The question is at which biaxial strain in the (001) plane the density of Ba2MnMoO6 (Fm-3m) reaches 6.663 g/cm³, within 0.020 g/cm³. I answer it with PBEsol calculations in VASP. My calculations are restricted to the settings 0, +1.5, +3 and +4.5 %, so I cannot evaluate any value in between.

I start at 0 %. The result is 6.709 g/cm³.
The result so far is too high. Since stretching a crystal usually lowers its density, I move to +1.5 %, which gives 6.651 g/cm³.
With this the target is met, and I close the search after two runs.